A search over the biaxial strain in the (0001) plane for a given mean nearest-neighbour distance of HgZnTe2 (R3m)

For HgZnTe2 (R3m), the question was which biaxial strain in the (0001) plane would bring the mean nearest-neighbour distance to 2.672 Å, within 0.001 Å. Runs with Stillinger-Weber in LAMMPS 22 Jul 2025 were made to settle it. Only -1.2, 0, +1.2 and +2.4 % were open to calculation, so the answer had to be chosen from among these values.

The search started with a run at +1.2 %, which gave 2.685 Å. At this stage the value was too high. It is known that stretching a crystal usually moves its atoms apart. The search therefore continued with −1.2 %, and the result was 2.672 Å. With the result inside the tolerance around the target of 2.672 Å, the search finished after two runs.